# Search for the strain along [001] under uniaxial stress that gives KLaRu2O6 (P4/mmm) a target volume per atom

At which strain along [001] under uniaxial stress does the volume per atom of KLaRu2O6 (P4/mmm) come to 12.507 Å³, within 0.009 Å³? Calculations with SevenNet-0, run in SevenNet, are used to answer this. The available settings are limited to -2.4, -1.2, 0, +1.2 and +2.4 %.

The search begins at 0 %, which gives 12.583 Å³. So far the result is too high. It is known that stretching a crystal usually gives it more volume. The next setting was therefore -2.4 %, which gave 12.503 Å³. This is within the tolerance of the target, and the search ends. By interpolation, the exact target of 12.507 Å³ corresponds to about -2.28 %.